The task is to find, among 13 crystals with the cubic perovskite structure, one with an elastic constant C11 of 40.8 GPa, give or take 4.0 GPa. Candidates are calculated one by one with MACE-MPA-0 in MACE. Previous calculations supply the formation energy of all the candidates, gathered in the table below.

```
candidate,formation energy (eV/atom)
GdGaO3,-2.61
ZrSnO3,-2.41
AlGaO3,-1.78
CaSnO3,-2.23
KPbBr3,-1.35
CaGeO3,-2.33
YTiO3,-3.13
SrSnO3,-2.34
CaTaO3,-2.92
TaPbO3,-2.21
CaSiO3,-2.94
PbTiO3,-2.43
LiNbO3,-2.46
```

Previous results for crystals with the cubic perovskite structure suggest a useful rule: where the formation energy is higher, the elastic constant C11 is mostly lower. The search makes use of this.

1. For SrSnO3, the first crystal calculated, the elastic constant C11 is 273.7 GPa.
2. To bring the value down, the next choice has a higher formation energy: AlGaO3, at -1.78 eV/atom, giving 265.4 GPa.
3. Since the value is above the target, a crystal with a higher formation energy comes next. KPbBr3, whose formation energy is -1.35 eV/atom, yields 42.8 GPa.

This is the crystal being sought, so the search ends here.